# Matching a set minimum direct gap within crystals of four elements

One candidate at a time, the minimum direct gap of 9 crystals of four elements is calculated with LDA in CP2K until one comes to 2.253 eV, within 0.070 eV.

The table lists the formation energy of every candidate, taken from earlier calculations.

| candidate | structure | formation energy (eV/atom) |
|---|---|---|
| Y2AlInN4 | P-4m2 | −1.2854 |
| YSc3InN5 | R3m | −1.8381 |
| Ga4TeSe2S | R3m | −0.5195 |
| Al2InP2N | I-4m2 | −0.5730 |
| Ga2B2AsN3 | P-6m2 | 0.1283 |
| KScSn2O6 | Amm2 | −2.1757 |
| AlB4PN4 | Cm | −0.8920 |
| Cd3SiGe2N6 | C2/m | −0.1102 |
| ScAl2GaN4 | P-42m | −1.5083 |

For crystals of four elements, previous results link a higher formation energy to a smaller minimum direct gap in most cases, which informs the next choice.

First calculated: Y2AlInN4, at 0.972 eV.

The result falls short of the target. Next is a crystal with a lower formation energy, YSc3InN5 (−1.8381 eV/atom), which gives 1.194 eV.

Since the value is below the target, a candidate with a lower formation energy follows: KScSn2O6, at −2.1757 eV/atom. Result: 2.250 eV.

This crystal meets the criterion, so no further candidates are checked.